**Strain along [1-100] under uniaxial stress needed for a given maximum zone-centre phonon frequency without LO shift in MgB2 (P6/mmm)**

We search for the strain along [1-100] under uniaxial stress that brings the maximum zone-centre phonon frequency without LO shift of MgB2 (P6/mmm) to 706.06 cm⁻¹. The tolerance is 0.60 cm⁻¹. All runs use r2SCAN in the unnamed code. We can run at 0, +1.5, +3 and +4.5 %. No other settings are possible.

The first run, at +4.5 %, gives 697.00 cm⁻¹. The first run sat at the edge of the available settings. Its value came out too low. All remaining candidates lie on one side, and +1.5 % is next. It yields 706.29 cm⁻¹. This falls within the tolerance of the target value, 706.06 cm⁻¹. The search ends after two runs. Exactly 706.06 cm⁻¹ would fall at about +1.57 %, interpolated between the runs.